The aim here is to find the biaxial strain in the (001) plane at which Cu4Pt (Immm) has a mean nearest-neighbour distance of 2.479 Å to within 0.002 Å. We address this with PBEsol in the unnamed code. Runs are available at 0, +0.8, +1.6 and +2.4 % and at no other settings.

Beginning at 0 %, we find 2.511 Å. Because the first run was already at a limit of the range and came out too high, the remaining choices all fall on one side. +0.8 % was next in line and produced 2.501 Å. From a straight line through the last pair of results, the target should be reached near +2.56 %. The nearest setting available to us is +2.4 %, and it yields 2.478 Å. That result lies within the tolerance, and no further runs were needed. The search took three runs in total.